The biaxial strain in the (10-10) plane is adjusted until the density of ZnCO3 (R-3c) lies within 0.02 g/cm³ of 4.31 g/cm³. Each run uses PET-OMat-S as implemented in UPET. The calculations are available only at the following settings: -3, -1.5, 0, +1.5 and +3 %.

Starting at -3 %, the calculation returns 4.40 g/cm³. The last result was too high. The correction follows from the fact that stretching a crystal usually lowers its density. The next run was made at -1.5 %. This gave 4.32 g/cm³. The result meets the target of 4.31 g/cm³ within the tolerance. No further run is needed, and the search ends after two runs.